# Searching among crystals that contain lithium for a chosen band gap

The aim is to find which of 10 crystals that contain lithium has a band gap of 2.4 eV, within 0.1 eV. The band gap is calculated with PBEsol in VASP, one candidate at a time.

The table below gives the formation energy of each candidate, taken from earlier calculations.

| candidate | formation energy (eV/atom) |
|---|---|
| LiNb2AgTe6 (C2/m) | -0.44 |
| LiGaS2 (P2_1) | -0.99 |
| Li4Ta3NbO12 (R3) | -2.76 |
| LiTaO3 (R-3c) | -2.78 |
| LiTa3 (Pm-3n) | 0.45 |
| LiCd2 (P6/mmm) | -0.18 |
| Na2Li2TeO (R-3m) | -0.91 |
| SrLi2MgAsPO8 (P3) | -2.43 |
| LiSc3 (Cu3Au type) | 0.23 |
| LiNbO2 (P-6m2) | -1.96 |

The search is guided by a trend seen in earlier results for crystals that contain lithium, where a higher formation energy mostly comes with a smaller band gap.

1. Starting with LiCd2, we obtain 0.0 eV.
2. The value is below the target. The next candidate therefore has a lower formation energy: SrLi2MgAsPO8, at -2.43 eV/atom, gives 4.3 eV.
3. As the result exceeds the target, we turn to a crystal with a higher formation energy, namely LiGaS2 (-0.99 eV/atom), which yields 2.4 eV.

Its result matches the target of 2.4 eV within the tolerance, so the search stops after three runs with this crystal.